At which pressure does Co2Ge (P6_3/mmc) have a density of 10.0 g/cm³, to within 0.1 g/cm³? We address this with PET-MAD-S 1.6 calculations in UPET. Calculations could be carried out at 0, 5, 10 and 20 GPa and at no other settings.

We begin at 0 GPa. The result is 9.5 g/cm³.

The value obtained so far is too low. Since pressure raises the density, the search moves to 10 GPa. This run gives 9.9 g/cm³.

The result is within the tolerance. No further runs are needed.